### Matching a required elastic constant C11 across crystals of space group Pm-3m

The aim was to find, among 14 crystals of space group Pm-3m, a crystal whose elastic constant C11 equals 234 GPa to within 20 GPa. Each candidate was calculated in turn using PET-OMAD-S in UPET.

Prior calculations have established the volume per atom of all the candidates, and we summarise them as follows.

| candidate | volume per atom (Å³) |
|---|---|
| YRh3B | 14.25 |
| Sb | 28.68 |
| HfTa3C4 | 11.20 |
| HfTi3CN3 | 10.04 |
| Sn | 27.82 |
| Si | 15.81 |
| Lu3TlC | 21.08 |
| As | 19.55 |
| Y3InC | 23.03 |
| Y3TlC | 22.96 |
| ScTi3N4 | 9.65 |
| Ca3BiN | 22.73 |
| GaIn3N4 | 11.94 |
| HfTi3N4 | 9.90 |

Earlier data for crystals of space group Pm-3m suggest that the volume per atom and the elastic constant C11 vary in opposite directions: where the volume per atom is larger, the elastic constant C11 is mostly lower. The choice of candidates followed this pattern. HfTa3C4 was calculated first, with an elastic constant C11 of 633 GPa. With the result above the target, the search moved to Sn, whose volume per atom is larger at 27.82 Å³, and obtained 120 GPa. Fitting a straight line to the last two results suggests a volume per atom of roughly 24.13 Å³. Y3InC, at 23.03 Å³, is the closest of the candidates left and gave 166 GPa. Joining the last two results by a straight line gives a volume per atom of approximately 15.95 Å³ for the target. The candidate nearest to this, Si (15.81 Å³), returned 241 GPa. As the value lies within the tolerance, this is the crystal sought, found after four runs.